## Choosing among crystals of space group Pnnm by formation energy

Exercise: which of 8 crystals of space group Pnnm has a formation energy of -0.465 eV/atom, within 0.020 eV/atom? The formation energy is calculated with WC in SIESTA, one candidate at a time.

From earlier calculations, each candidate has a known mean nearest-neighbour distance. The table gives them.

```
candidate  mean nearest-neighbour distance (Å)
NiCuSn2                                  2.563
FeHS2                                    1.756
CuAuSn2                                  2.682
CuAgSn2                                  2.682
FeB4                                     1.771
CrB4                                     1.796
RuB4                                     1.814
CoCuSn2                                  2.550
```

For crystals of space group Pnnm, earlier results link the two properties: a larger mean nearest-neighbour distance mostly comes with a higher formation energy. This tells us which candidate to try.

First we calculate CrB4. This gives -0.380 eV/atom. This is too high. So we pick a crystal with a smaller mean nearest-neighbour distance: FeHS2, with 1.756 Å. It gives -0.452 eV/atom. This crystal meets the target of -0.465 eV/atom. We stop after two runs.